The strain along [1-100] under uniaxial stress at which Te (P3_221) attains a prescribed volume per atom

At which strain along [1-100] under uniaxial stress does the volume per atom of Te (P3_221) come to 31.751 Å³, within a tolerance of 0.040 Å³? Calculations with PBE+D3(BJ), carried out in VASP 6.6.1, are used to answer this. Runs were possible at -4.5, -3, -1.5 and 0 % only, and the discussion below is confined to these settings.

As a starting point, the calculation at -1.5 % gives 31.823 Å³. At -3 %, the calculation gives 31.618 Å³. This setting was selected because the preceding value was too high and because stretching a crystal usually gives it more volume. The search ends without a setting that meets the tolerance. The settings -3 % and -1.5 % are adjacent, and their results enclose the target of 31.751 Å³, but both lie outside the permitted deviation. The closest result is that of -1.5 %, namely 31.823 Å³. Interpolating linearly between the two gives an estimate of about -2.0 %.